The aim is to find the biaxial strain in the (001) plane at which SrFe2As2 (I4/mmm) has a maximum zone-centre phonon frequency without LO shift of 307 cm⁻¹ (tolerance 1 cm⁻¹). Calculations were run with PBEsol in VASP 6.6.1. The available settings are limited to 0, +1, +2 and +3 %.

The search begins at 0 %, which yields 327 cm⁻¹.
The first run used a setting at one end of the available range, and its value was too high. Only settings on one side therefore remain, and the next is +2 %, which gives 315 cm⁻¹.
Drawing a straight line through the last two results puts the target near +3.3 %. At +3 %, the nearest setting available, the value is 307 cm⁻¹.
As this is close enough to the target of 307 cm⁻¹, no further runs were needed.